The aim of this search is to find the biaxial strain in its plane at which the electron affinity of BiSb3Te6 (single layer) reaches 4.455 eV, within 0.010 eV. Each run is a PBE+D3(BJ) calculation in CP2K. Only the settings 0, +0.5, +1 and +1.5 % can be computed.

The search starts at 0 %, where the result is 4.288 eV.
Because the first run was made at an extreme setting and came out too low, every remaining choice lies on one side of it. The workflow therefore moves to +1 %, and this run returns 4.450 eV.
With this result inside the tolerance, the workflow stops, having used two runs in total.